For Li8VO6 (R-3), we look for the biaxial strain in the (0001) plane that gives a mean nearest-neighbour distance of 1.917 Å within 0.001 Å. The mean nearest-neighbour distance is calculated with PBEsol, using Quantum ESPRESSO 7.5. For this question, the set of allowed settings is fixed: 0, +0.75, +1.5 and +2.25 %.

Starting at 0 %, the calculation gives 1.908 Å. The next run uses +1.5 % and gives 1.926 Å. This choice follows from two facts: the value so far is too low, and stretching a crystal usually moves its atoms apart. A straight line through the last two runs reaches the target at about +0.75 %. The nearest available setting is +0.75 %, and it gives 1.917 Å. This lies within the tolerance around the target, and the search is complete after three runs.